Among 10 crystals of space group F-43m, one is sought whose density equals 8.628 g/cm³ within 0.200 g/cm³. The candidates are calculated one after the other with MS-B86bl in VASP.

For each candidate, the already known mean atomic mass is listed below.

| candidate | mean atomic mass (u) |
|---|---|
| ZrNi4Sn | 74.1 |
| ZrZnNi4 | 65.2 |
| ZrInNi4 | 73.5 |
| TiAlNiCu | 49.3 |
| TiAlCuPt | 83.4 |
| HfTaAl4 | 77.9 |
| SiGe6O8 | 39.5 |
| HfTiAl4 | 55.7 |
| Cu6SiO8 | 35.8 |
| ZrNi4Cu | 64.9 |

Among crystals of space group F-43m, a higher mean atomic mass has in earlier results mostly gone with a higher density, and the search is guided accordingly. The first candidate is ZrNi4Sn, whose density comes out as 9.140 g/cm³. The result lies above the target. The next choice is therefore ZrZnNi4, whose mean atomic mass of 65.2 u is lower. Its result is 8.582 g/cm³. This crystal is therefore the one sought, and the search ends.